I looked for the biaxial strain in its plane at which the electron affinity of GeP (single layer) comes to 4.12 eV, within 0.01 eV, using PBEsol in GPAW. We can only run the calculations at -1, -0.5, 0, +0.5 and +1 %.

I started at 0 %, which gives 4.04 eV. This is below the target, and the direction is not yet known. A second run at -1 % gives 3.98 eV. A linear estimate through the last two runs gives about +1.33 %. +1 % is the nearest setting there, with 4.12 eV. The result is within the tolerance. The search is finished after three runs.